Sought: a crystal, out of 15 films that contain oxygen, whose ionisation energy is within 0.2 eV of 8.7 eV. Method: r2SCAN. Program: the unnamed code. One candidate per run. The candidates and their band gap, taken from earlier calculations:

```
candidate         crystal structure                    film  band gap (eV)
ThSiO4(100)                I4_1/amd                  10.7 Å            4.9
HfNbO4(010)                    Pmmn                   7.2 Å            0.2
Mg2V2O7(110)                   C2/m                   5.0 Å            3.2
Ga2O3(001)                     C2/m                  22.6 Å            1.7
NbVO5(010)                       Cm                   5.5 Å            2.2
MgTaNbO6(100)               P-42_1m                   4.7 Å            3.5
Mg4ZnO5(010)                   Immm                   6.3 Å            3.3
La5Bi5S2O18(001)                  –  10 Å, S at the surface            0.7
Cs2CuAuO2(010)                 C2/m                  11.6 Å            1.1
Hf2N2O(100)                    C2/m                   4.4 Å            1.9
SrCaTi2O6(100)                I-42m                  10.9 Å            3.0
SiGeO4(110)                  C222_1                  15.0 Å            5.0
MgZnO2(11-20)                  P3m1                   8.2 Å            2.6
Li2MgZrO4(100)                I-4m2                  10.5 Å            3.6
TiO2(100)                    P2_1/c                   4.7 Å            2.8
```

Among films that contain oxygen, a larger band gap mostly goes with a higher ionisation energy, according to earlier results. The choice of the next candidate follows this trend.

First, MgZnO2(11-20) is calculated, giving 5.8 eV.

This is too low, so a crystal with a larger band gap is next: ThSiO4(100), with a band gap of 4.9 eV. It gives 7.1 eV.

Too low. Moving to a larger band gap, SiGeO4(110) (5.0 eV) is calculated next and gives 8.6 eV.

This is within the tolerance of the target, so this crystal is the one sought.